Calculations with PBEsol in GPAW 26.7.0 were used to find the biaxial strain in the (001) plane at which the density of Si2Ge2Sn (Cm) came to 4.48 g/cm³, to within 0.01 g/cm³. Runs were available for 0, +0.5, +1 and +1.5 %, and only for these.

The search began at +1 %, which gave 4.42 g/cm³. It is known that stretching a crystal usually lowers its density. With the value too low, +0.5 % was chosen next and gave 4.45 g/cm³.

A straight line through the last two runs reached the target at about 0.00 %. The nearest available setting was 0 %, which gave 4.48 g/cm³. This was within the tolerance, and the search ended after three runs.